**Controlling the volume per atom of GeSn (R3m) with the share of Ge replaced by Si**

To find the share of Ge replaced by Si at which GeSn (R3m) has a volume per atom of 27.98 Å³ (within 0.10 Å³), I ran PBEsol calculations in the unnamed plane-wave code. Runs are restricted to the following settings: 0, 40, 60, 80 and 100 %.

A first calculation at 100 % returns 26.71 Å³. The first result, taken at the outermost setting, was under the target. The search can only move one way from there, so 60 % followed, giving 27.57 Å³. A straight line through the last two runs reaches the target at about 41 %. The nearest available setting is 40 %, which gives 27.99 Å³. That result is within the tolerance of the target, which ends the search.